### Screening crystals that contain hafnium by formation energy

The question is which of 9 crystals that contain hafnium has a formation energy of -0.508 eV/atom, within 0.100 eV/atom. I calculated the formation energy one candidate at a time with PBE in VASP.

Here are the candidates with their known mean atomic mass:

| candidate | mean atomic mass (u) |
|---|---|
| Hf2TaNbC2N2 (R3m) | 85 |
| Sr2ZrHfO6 (P4/mbm) | 54 |
| Hf2CrMoN4 (P4mm) | 70 |
| HfSn3Te8 (R-3m) | 130 |
| Ba2HfNbO6 (P4/mmm) | 64 |
| HfSn3O8 (R-3m) | 55 |
| Zr3Hf3TiN7 (I4mm) | 68 |
| Hf2TiCr2Ge3 (Cmcm) | 91 |
| Hf2H4SeS (P4/mmm) | 59 |

I chose the next candidate using a trend from earlier results: for crystals that contain hafnium, a higher mean atomic mass mostly means a higher formation energy. I began with HfSn3Te8. Its formation energy comes out at -0.245 eV/atom. Since the value is too high, the next choice is Hf2TiCr2Ge3, whose mean atomic mass is lower at 91 u. The result is -0.352 eV/atom. This is too high, so a crystal with a lower mean atomic mass is next: Hf2TaNbC2N2, with 85 u. It gives -1.149 eV/atom. So the search ends without a result this time. Given what I've computed and the rule I followed, a mean atomic mass between 85 u and 91 u is what I'd need, but there's no untried candidate left in that range. The value that came closest was that of Hf2TiCr2Ge3, -0.352 eV/atom, and that was after three runs.